# Which share of Hg replaced by Mg gives the target density in Hg2GeSe4 (I-4)

Aim: find the share of Hg replaced by Mg at which Hg2GeSe4 (I-4) has a density of 5.3 g/cm³, within 0.1 g/cm³. Method: PET-OMat-S, run in UPET. Calculations are limited to 0, 25, 50, 75 and 100 %.

At 0 %, the first calculation gives 6.6 g/cm³.

Since the first run sat at the edge of the available settings and its value was too high, the remaining settings all lie on one side. Of these, 50 % is tried next and gives 5.3 g/cm³. This is close enough, and the search ends.